Target: a Debye temperature of 237 K ± 5 K for Ag (fcc). Setting varied: share of Ag replaced by Au. Method: PBEsol, run in the unnamed code. The accessible settings are limited to 0, 25, 50, 75 and 100 %.

The first run, at 100 %, gives 147 K. The value from the first run, taken at an end of the range, is too low. This leaves the settings on one side only, and 50 % comes next, giving 200 K. A straight line through the last two runs reaches the target at about 15 %. The nearest available setting is 25 %, which gives 218 K. The step helped but did not reach the target. A run further on, at 0 %, yields 239 K. That is within the tolerance. The search stops here, after four runs. By interpolation, the setting for exactly 237 K is about 2.4 %.

The runs above, listed in the order in which they were carried out:

| share replaced (%) | elastic Debye temperature (K) |
|---|---|
| 100 | 147 |
| 50 | 200 |
| 25 | 218 |
| 0 | 239 |